Crystals of four elements screened for a target density

The task is to find a crystal among 13 crystals of four elements whose density is 14.688 g/cm³. A deviation of 0.200 g/cm³ is allowed. We calculate one candidate after another with CHGNet 0.3.0 in the chgnet package.

For all candidates, the mean atomic mass is known in advance. It is listed below.

| candidate | structure | mean atomic mass (u) |
|---|---|---|
| HfCdAs2O8 | I-4m2 | 47.4 |
| ZnCd3Se2S2 | Cm | 78.1 |
| Ta3BiN4O4 | Cm | 72.7 |
| NaSbTeS | Pmm2 | 76.1 |
| Hf2TiTaO8 | P2 | 59.5 |
| MnFe2Pd4Pt5 | Pmm2 | 130.6 |
| TiTaNbC3 | I4mm | 59.6 |
| LiSiNO | Pca2_1 | 16.3 |
| Al4Sb2AsP | Pm | 57.2 |
| Al3InAs2P2 | Amm2 | 50.9 |
| BaSrZnO3 | Imm2 | 56.4 |
| Ba2TaIrO6 | P4/mmm | 74.4 |
| Ba2TiSnO6 | P4/mmm | 53.7 |

The choice is guided by earlier results for crystals of four elements. In those, the mean atomic mass and the density mostly increase together. A higher mean atomic mass therefore points to a higher density. First comes Ba2TaIrO6. The calculated density is 8.783 g/cm³. The last result is too low. We therefore try MnFe2Pd4Pt5, whose mean atomic mass of 130.6 u is higher. This gives 14.565 g/cm³. The tolerance is met. We have found the crystal we were looking for.